The task is to find the shear strain between [001] and [010] that brings the minimum direct gap of Zn2SiGeN4 (P2_1) to 4.212 eV, within 0.010 eV, with GLLB-SC calculations in GPAW 26.7.0. All structures used here had previously been relaxed with r2SCAN. No settings other than 0, +2.25, +4.5 and +6.75 % were accessible to the calculations.

Starting at +4.5 %, the result is 4.134 eV. The value is too low, but one run cannot show the direction. A second run at 0 % gives 4.236 eV. Since the target falls between the results at 0 % and +4.5 %, the next run is at +2.25 %, which gives 4.211 eV. This falls within the tolerance, which concludes the search.